At which pressure does the density of CaS (rock salt) come to 2.58 g/cm³, within 0.01 g/cm³? We answer this with r2SCAN runs in VASP 6.6.1. The setup allows runs at 0, 1.5, 3 and 6 GPa and at no other settings.

We start at 6 GPa and get 2.80 g/cm³. The current value is too high. Because pressure raises the density, the search continues with 1.5 GPa and gets 2.64 g/cm³.

Drawing a straight line through the last two points puts the target near -0.2 GPa. At 0 GPa, the nearest option, we obtain 2.58 g/cm³. That lies close enough to 2.58 g/cm³, and the search ends after three runs.